Finding the pressure that gives HfW2Mo3N6 (P-3m1) a chosen change in volume per atom

For HfW2Mo3N6 (P-3m1), we look for the pressure that gives a change in volume per atom of -1.238 %, to within 0.080 %. Each run is a PET-OMat-S calculation in UPET 0.3.1. Only the settings 2, 4, 6 and 8 GPa are open to calculation, and no values in between can be tried.

The search opens with a run at 8 GPa, which gives -2.291 %. Starting at an end of the range gave a value that was too low. That leaves a single direction to search in, and the next choice is 6 GPa. It yields -1.753 %.

By a straight-line estimate from the two latest runs, we need about 4.1 GPa. The closest setting is 4 GPa, which gives -1.195 %. This meets the tolerance, and no further runs are needed.

All of these runs are gathered in the table that follows, listed in the order in which they were done.

| pressure (GPa) | change in volume (%) |
|---|---|
| 8 | -2.291 |
| 6 | -1.753 |
| 4 | -1.195 |